## Which biaxial strain in the (010) plane gives ZrMo3S8 (Imm2) the volume per atom we want

So for ZrMo3S8 (Imm2), we're looking for the biaxial strain in the (010) plane where the volume per atom comes out at 19.418 Å³, within 0.060 Å³. The runs are r2SCAN+D3(BJ), done in VASP 6.6.1. We can't pick any setting we like. We can run at -2, -1, 0, +1 and +2 %, and only there.

The first run is at 0 %, and it gives 18.796 Å³.

The last value was too low. We know stretching a crystal usually gives it more volume. That tells us the side to search. +2 % is next, and it gives 19.413 Å³. That is inside the tolerance. We end the search after two runs.